**Finding the pressure that gives Al2Co (P-3m1) a desired lattice parameter c**

The question addressed here is at which pressure the lattice parameter c of Al2Co (P-3m1) reaches 5.9839 Å, within 0.0040 Å, and it is answered by LDA calculations in GPAW. Calculations are available only at 0, 2, 4 and 8 GPa, so the answer can be given only in terms of these settings.

The first setting tried is 4 GPa, which gives 5.9625 Å.

It is established that pressure usually shortens the lattice parameters. As the value found up to this point is too low, the search continued at 0 GPa, where the calculation gave 6.0085 Å.

A straight line through the last two runs reaches the target at about 2.1 GPa. The nearest available setting is 2 GPa, which gives 5.9847 Å.

This lies within the tolerance of the target, and the search therefore ends here.